My aim was to find a crystal among 16 crystals of space group Pm with a volume per atom of 19.0 Å³, allowing a deviation of 0.4 Å³. Each candidate was calculated separately with PBE+D3(BJ) in VASP.

Before calculating anything, I listed the known mean atomic mass of every candidate.

```
candidate      mean atomic mass (u)
NbW3Te4Se2S2                 114.74
Hf2Sn2TeSe4S3                 94.51
Sb8Te5S7                      91.83
MoSnSeS3                      64.97
Nb2Mo2Te3Se5                  96.28
ReTeSe                       130.93
ScNbP2Cl2                     45.12
ZrSn3Te2Se6                   98.03
Bi2SbAsS4I4                  104.21
TiVMo2Te8                    109.29
Bi3SbTe4Se2                  141.70
Ti4SeS7                       41.24
WTeS                         114.50
Zr3VSe6S2                     71.88
As2SeSBrCl                    62.70
TiMoSe2S2                     60.98
```

I chose the next candidate based on earlier results for crystals of space group Pm, where a higher mean atomic mass usually comes with a larger volume per atom.

The search started with As2SeSBrCl, whose volume per atom turned out to be 23.7 Å³.

Because the result was too high, I looked for a lower mean atomic mass and chose Ti4SeS7 at 41.24 u. I got 18.8 Å³.

I took this crystal as the answer, having made two runs.